Looking through crystals that contain titanium for a target density of states near the Fermi level

We look for a crystal among 9 crystals that contain titanium whose density of states near the Fermi level is 0.406 states/eV per atom, within 0.040 states/eV per atom. The density of states near the Fermi level is calculated with PBEsol, using Quantum ESPRESSO 7.5, for one candidate after the other.

We start from the mean nearest-neighbour distance of each candidate, which earlier calculations have already provided:

<table>
<tr><th>candidate</th><th>mean nearest-neighbour distance (Å)</th></tr>
<tr><td>HfTi2N3 (Immm)</td><td>2.1248</td></tr>
<tr><td>Ti4Ni3Ir (P4/mmm)</td><td>2.5805</td></tr>
<tr><td>TiPtSi2 (Pmn2_1)</td><td>2.5403</td></tr>
<tr><td>HfTi2MoN4 (P4/mmm)</td><td>2.1058</td></tr>
<tr><td>HfTi2CN2 (P3m1)</td><td>2.1519</td></tr>
<tr><td>Ti2TaC2N (I4mm)</td><td>2.1147</td></tr>
<tr><td>TiTaNb2 (Heusler)</td><td>2.8172</td></tr>
<tr><td>TiVSi (half-Heusler)</td><td>2.5683</td></tr>
<tr><td>TiW (P2_1/m)</td><td>2.6936</td></tr>
</table>

Earlier results for crystals that contain titanium show that those with a larger mean nearest-neighbour distance mostly have a higher density of states near the Fermi level. We use this to guide the choice of the next candidate.

We begin with TiVSi. Its density of states near the Fermi level comes out as 1.076 states/eV per atom.

Since the result is above the target, we look for a smaller mean nearest-neighbour distance. HfTi2CN2, at 2.1519 Å, gives 0.352 states/eV per atom.

Too low. The next choice is TiPtSi2, with a larger mean nearest-neighbour distance of 2.5403 Å, and it yields 0.427 states/eV per atom.

That is close enough to 0.406 states/eV per atom, and the search among the crystals is complete.